Locating a wanted formation energy among crystals of space group P3m1 that contain carbon

One candidate at a time, calculations with r2SCAN+rVV10 in the unnamed code determine the formation energy until one of 14 crystals of space group P3m1 that contain carbon gives 1.29 eV/atom within 0.08 eV/atom.

The following table gives the volume per atom of each candidate from earlier calculations.

| candidate | volume per atom (Å³) |
|---|---|
| Ti2VCN2 | 9.3 |
| Zr2VCN2 | 11.1 |
| GePb6C5 | 20.4 |
| SiGe3C2 | 15.3 |
| Hf2VCN2 | 10.8 |
| Si2GeC3 | 11.6 |
| HfSi2C3 | 11.4 |
| V3RuCN3 | 9.0 |
| ZrSi2C3 | 11.4 |
| Si3GeSnC3 | 14.0 |
| SiSn3C2 | 18.8 |
| CdGeCO | 15.1 |
| Si5GeC4 | 12.6 |
| SiPb3C2 | 20.3 |

Earlier results for crystals of space group P3m1 that contain carbon show that those with a larger volume per atom mostly have a higher formation energy. This guides the choice of candidates.

A calculation for V3RuCN3, the first candidate, gives a formation energy of -0.77 eV/atom.

The result falls short of the target. The search moves to a larger volume per atom and takes SiSn3C2 (18.8 Å³), which gives 0.46 eV/atom.

The value is too low, so GePb6C5, with a larger volume per atom of 20.4 Å³, comes next and gives 1.26 eV/atom.

This matches the target of 1.29 eV/atom, and the search ends after three runs.